### Search for a target bulk modulus among crystals that contain palladium

The aim is to find, among 11 crystals that contain palladium, one with a bulk modulus of 195.4 GPa within 5.0 GPa. Candidates are calculated one after the other with PET-OMat-S in UPET. Values of the volume per atom for all candidates were available from earlier calculations and are collected below.

| candidate | structure | volume per atom (Å³) |
|---|---|---|
| HfPd | CsCl type | 18.34 |
| PdRu3 | Cu3Au type | 14.08 |
| NiAuPd2 | P3m1 | 15.01 |
| Ti2AlPd2P | R3m | 17.21 |
| BaPd2AsP | P4mm | 21.96 |
| Ni2AgAuPd2Sn2 | P3m1 | 18.81 |
| VPdSi | P-62m | 14.31 |
| Ni2PdPt | R3m | 13.37 |
| NiPd2IrSi2 | P3m1 | 14.36 |
| Al3CdPd2 | Fmm2 | 17.42 |
| Fe2Pd5Pt | P4/mmm | 14.72 |

For crystals that contain palladium, earlier results indicate that the bulk modulus is mostly lower where the volume per atom is larger. The choice of candidates follows this.

We start with NiPd2IrSi2, which gives 149.7 GPa. Below the target, the search moves to a smaller volume per atom and takes Ni2PdPt (13.37 Å³). This gives 198.4 GPa. This crystal satisfies the tolerance and is the one looked for, and the search concludes after two runs.